# A search among crystals that contain silicon for a given effective electron mass

Among 10 crystals that contain silicon, one with an effective electron mass of 0.49 mₑ, within 0.02 mₑ, is sought. Calculations with PBE in CP2K 2026.2 are run one candidate at a time. The crystal structures were relaxed beforehand with another method, LDA.

Earlier calculations give the band gap of each candidate. The table lists these values.

| candidate | band gap (eV) |
|---|---|
| SnSiO4 (I4_1md) | 2.51 |
| HfSiGeSnO8 (I-4m2) | 2.55 |
| SiGeN2O (Cc) | 4.07 |
| Hf3TiSi2C6 (P31m) | 0.62 |
| ZrSi5N8 (I-4) | 3.43 |
| Zr3Si5C8 (P-4) | 0.35 |
| Si5SnC6 (P3m1) | 0.74 |
| Y4ZrHfSi2O14 (Cm) | 4.85 |
| TaAlSiGeO8 (I-4m2) | 3.93 |
| Si2N2O (Cmc2_1) | 5.16 |

For crystals that contain silicon, earlier results link the band gap and the effective electron mass. A larger band gap mostly means a larger effective electron mass. The choice of candidates follows this rule.

We start with SiGeN2O, which gives 0.44 mₑ. Since the value is too low, we move to a larger band gap. The candidate is Y4ZrHfSi2O14 (4.85 eV), which gives 0.50 mₑ. This crystal meets the target. The search took two runs.